## Sheets that contain niobium: locating a target work function

The target is a work function of 5.168 eV, within 0.020 eV, among 12 sheets that contain niobium. Each candidate is calculated in turn with PBEsol, using GPAW 26.7.0.

The table lists the mean nearest-neighbour distance for each candidate, known from earlier calculations.

| candidate | mean nearest-neighbour distance (Å) |
|---|---|
| NbCrSe2S2 | 2.4072 |
| TaNbTe2Se2 | 2.6514 |
| Nb2PdSe6 | 2.5171 |
| NbW3Te2Se4S2 | 2.5000 |
| TaNbSb2S8 | 2.4747 |
| TaNbTe4 | 2.7709 |
| TaNbCS2 | 2.3184 |
| HfNbSe4 | 2.6073 |
| NbSn2Te4SeS | 2.6788 |
| Nb4Se3S5 | 2.4844 |
| NbWSe4 | 2.5364 |
| Nb2WMoSe8 | 2.5369 |

In earlier results for sheets that contain niobium, crystals whose mean nearest-neighbour distance is larger mostly had a smaller work function. The search follows this rule within the family.

For TaNbSb2S8, the first candidate, the calculation gives 5.554 eV.

Since the result exceeds the target, TaNbTe2Se2 follows, its mean nearest-neighbour distance being larger at 2.6514 Å. The result is 5.172 eV.

Here the crystal that was looked for is found, and no further candidates are needed.